For Cd5Te4Se (I-4), the share of Cd replaced by Hg giving a volume per atom of 32.538 Å³ within 0.003 Å³ is located with Stillinger-Weber calculations in LAMMPS. Computations were restricted to 0, 20, 60, 80 and 100 %.

The calculation at 0 % comes first and gives 32.636 Å³. With the first run at an end of the range and its value too high, the remaining candidates all lie on one side. 20 % comes next and yields 32.615 Å³. A straight line through the last two runs reaches the target at about 93 %. The nearest available setting, 100 %, gives 32.525 Å³. A linear estimate from the last two runs puts the target at about 88 %. The nearest setting available is 80 %, which gives 32.531 Å³. From a straight line through the last two results, the target lies at about 57 %. We run at 60 %, the nearest setting available, and obtain 32.547 Å³. The search ends without a match: 60 % and 80 % are adjacent settings whose results bracket 32.538 Å³, but both lie outside the tolerance. 80 % comes closest, at 32.531 Å³, and a straight line between the two results meets the target near 71 %.